Screening crystals that contain carbon for a target shear modulus

Among 10 crystals that contain carbon, which one has a shear modulus of 36.9 GPa? The tolerance is 5.0 GPa. Candidates are calculated one after another with PET-OMat-S in UPET 0.3.1.

The formation energy of each candidate is known from earlier calculations. The values are listed below.

```
candidate           formation energy (eV/atom)
MgZn3C4N8 (C2)                         −0.2703
NbWSiC (Pmm2)                          −0.0578
ScTaC2 (R-3m)                          −0.7361
Si8GeC (R3m)                            0.1942
Zr2HfCN2 (I4/mmm)                      −1.5763
TaWMo2CN3 (P3m1)                       −0.4874
Si3Ge2Sn2PbC4 (P1)                      0.6194
TaNbC2 (P4/mmm)                        −0.5826
CdNi3C (Pm-3m)                         −0.0023
Si8Sn3C (C222)                          0.2298
```

The choice of candidates follows a trend seen in earlier results for crystals that contain carbon. In these, a higher formation energy usually comes with a lower shear modulus.

First, TaWMo2CN3 is calculated. The result is 210.8 GPa. The value is above the target. The next candidate needs a higher formation energy. Si3Ge2Sn2PbC4 has 0.6194 eV/atom and gives 37.4 GPa. This crystal fulfils the target of 36.9 GPa. The search is complete.